Screening gold-doped crystals by substitution energy

Which of 14 gold-doped crystals has a substitution energy of 0.862 eV, within 0.100 eV? I worked through them one at a time with PET-OMat-S calculations in UPET 0.3.1. The table below lists the distance to the site's neighbours of every candidate, as known from earlier calculations.

```json
[
  {"candidate": "PdIrGe", "crystal structure": "P4/nmm", "defect": "Au-doped, cell of 24 atoms", "mean distance to neighbours (Å)": 2.4216},
  {"candidate": "TiAg", "crystal structure": "P4/nmm", "defect": "Au-doped, cell of 32 atoms", "mean distance to neighbours (Å)": 2.9400},
  {"candidate": "Pt2Ge", "crystal structure": "P-62m", "defect": "Au-doped, cell of 27 atoms", "mean distance to neighbours (Å)": 2.9050},
  {"candidate": "CdSiP2", "crystal structure": "I-42d", "defect": "Au-doped, cell of 40 atoms", "mean distance to neighbours (Å)": 2.4717},
  {"candidate": "Bi2SeO2", "crystal structure": "I4/mmm", "defect": "Au-doped, cell of 25 atoms", "mean distance to neighbours (Å)": 2.5706},
  {"candidate": "Al3CoCu", "crystal structure": "P3m1", "defect": "Au-doped, cell of 30 atoms", "mean distance to neighbours (Å)": 2.6738},
  {"candidate": "BeF2", "crystal structure": "P6_222", "defect": "Au-doped, cell of 27 atoms", "mean distance to neighbours (Å)": 2.1456},
  {"candidate": "LiPd2Ge", "crystal structure": "Heusler", "defect": "Au-doped, cell of 32 atoms", "mean distance to neighbours (Å)": 2.6714},
  {"candidate": "Ni", "crystal structure": "fcc", "defect": "Au-doped, cell of 27 atoms", "mean distance to neighbours (Å)": 2.5550},
  {"candidate": "ZnBeSe2", "crystal structure": "I-42d", "defect": "Au-doped, cell of 32 atoms", "mean distance to neighbours (Å)": 2.5775},
  {"candidate": "InPd3", "crystal structure": "I4/mmm", "defect": "Au-doped, cell of 32 atoms", "mean distance to neighbours (Å)": 2.8818},
  {"candidate": "Al2CoAg", "crystal structure": "P4/mmm", "defect": "Au-doped, −3% biaxial strain in the (001) plane, cell of 32 atoms", "mean distance to neighbours (Å)": 2.8495},
  {"candidate": "LaGa2PtIr", "crystal structure": "Cmme", "defect": "Au-doped, cell of 30 atoms", "mean distance to neighbours (Å)": 2.6273},
  {"candidate": "LiZn3CdPt3", "crystal structure": "P-4m2", "defect": "Au-doped, cell of 32 atoms", "mean distance to neighbours (Å)": 2.7999}
]
```

I chose the next candidate using a trend from earlier results: for gold-doped crystals, a larger distance to the site's neighbours mostly means a lower substitution energy. The first run, on Au-doped LiPd2Ge, gives 0.749 eV. To bring the value up, Au-doped LaGa2PtIr is chosen for its smaller distance to the site's neighbours (2.6273 Å). Result: 0.800 eV. That matches 0.862 eV, so this is the crystal I was after, found in two runs.